Screening of crystals that contain indium for Debye temperature

For 11 crystals that contain indium, the question is which one reaches a Debye temperature of 322.4 K within 20.0 K. One candidate after another is calculated with PBEsol, using VASP.

Each candidate's mean nearest-neighbour distance, from earlier calculations, appears in the table below.

```
candidate   structure  mean nearest-neighbour distance (Å)
LuTa2InO8          P2                                1.968
InAgTeSe   I2_12_12_1                                2.656
GaIn3P4         P-4m2                                2.482
YScIn2N4         P4mm                                2.260
In3Ir2          P-3m1                                2.717
Ta3InC          Pm-3m                                2.331
InB3N4          P-43m                                1.705
ZrInCu2       Heusler                                2.748
Cr3InN          Pm-3m                                2.096
AlIn2As3         Imm2                                2.516
Ga3In2As5          Cm                                2.488
```

Earlier results for crystals that contain indium show that those with a larger mean nearest-neighbour distance mostly have a lower Debye temperature, and this guides the choice.

The search starts with AlIn2As3, whose Debye temperature is found to be 273.9 K. Because the last result is too low, GaIn3P4 is chosen next for its smaller mean nearest-neighbour distance, 2.482 Å. It yields 319.1 K. In total two runs were needed to find the crystal that was looked for.